This section searches 11 crystals of space group Amm2 for one with a bulk modulus of 133.4 GPa within 4.0 GPa. Each candidate's bulk modulus is calculated in turn with SevenNet-l3i5, using SevenNet 0.13.0.

The volume per atom of each candidate is known from earlier calculations and is listed below.

| candidate | volume per atom (Å³) |
|---|---|
| Ba2Ti4SnPbO12 | 14.79 |
| B4BiP3 | 13.66 |
| Sr4InAuN2 | 25.42 |
| KZr2AlO6 | 18.86 |
| CsHf2AlS5O | 23.79 |
| SrCaIr2O6 | 12.18 |
| Mg14SiPb | 22.73 |
| ScNbSi4 | 15.86 |
| Zr2HfAl3Ni3 | 15.94 |
| Zr3Cu2Pd2Si2 | 16.38 |
| CoNi2B3 | 8.00 |

For crystals of space group Amm2, previous results indicate that the bulk modulus is mostly lower where the volume per atom is larger, and the search makes use of this.

The search starts with Mg14SiPb, which gives 36.8 GPa. The result lies below the target. The next choice, ScNbSi4, has a smaller volume per atom of 15.86 Å³ and gives 135.5 GPa. The result is within tolerance of the target, which identifies this as the crystal sought.